## Identifying one of the crystals that contain sulfur with a specified band gap

Of 10 crystals that contain sulfur, the one whose band gap equals 3.5 eV to within 0.1 eV is to be identified. Calculations are done singly, with HSE06@PBE using GPAW. The geometries were not relaxed in these calculations but taken from an earlier relaxation with r2SCAN. The following table gives the known mean atomic mass of each candidate.

| candidate | structure | mean atomic mass (u) |
|---|---|---|
| K3SF | Pm-3m | 33.7 |
| Zn3SeS2 | I-4m2 | 56.5 |
| Cd3HgS4 | P3m1 | 83.3 |
| MgZnCd4S6 | P3m1 | 61.0 |
| Rb2Pt3Se2S2 | Fmm2 | 108.7 |
| Cd6TeS5 | C2 | 80.2 |
| AgBiS2 | R-3m | 95.2 |
| Mg2Cd2Te3S | Pmm2 | 86.0 |
| Pb2SeS | Cm | 131.4 |
| CdHgS2 | Pmc2_1 | 94.3 |

For crystals that contain sulfur, previous results indicate that the band gap is mostly smaller when the mean atomic mass is higher. This is used to order the candidates.

The search began with Rb2Pt3Se2S2. Its band gap came out as 2.1 eV.

The value lies below the target. The next calculation was for MgZnCd4S6, which has a lower mean atomic mass (61.0 u), and the result was 2.3 eV.

The result falls short of the target. The next candidate is therefore K3SF, whose mean atomic mass is lower at 33.7 u. Its result was 3.5 eV.

The result matches the target of 3.5 eV, so this is the crystal that was looked for. The search took three runs.